The aim is to find the pressure at which the mean nearest-neighbour distance of Hf2CoNi2Si4 (Imm2) equals 2.3931 Å to within 0.0006 Å. Calculations were performed with PBE in VASP 6.6.1. The computed settings are restricted to 0, 3, 6 and 12 GPa.

A first run was made at 0 GPa. It gives 2.4037 Å. It is known that pressure usually brings the atoms closer together. As the value so far is too high, the next run used 3 GPa and yielded 2.3942 Å.

The previous change moved the value toward the target without reaching it. Continuing in the same direction, the run at 6 GPa gives 2.3928 Å. With this result inside the tolerance, the search is complete. It required three runs.